Dependence of the volume per atom of TiAlAs (Fdd2) on biaxial strain in the (001) plane

Aim: to find the biaxial strain in the (001) plane at which the volume per atom of TiAlAs (Fdd2) reaches 17.154 Å³, within 0.050 Å³. Method: PBE calculations in SIESTA. Only the settings 0, +1.2, +2.4 and +3.6 % are available for the calculations.

Starting at 0 %, the calculation yields 16.146 Å³. The current result is too low. It is known that stretching a crystal usually gives it more volume, so the search moves to +1.2 %, where the value is 16.488 Å³.

Drawing a straight line through the two latest results puts the target near +3.5 %, so the next run is at +3.6 %. It gives 17.172 Å³. That lies within the tolerance, and no further runs are needed.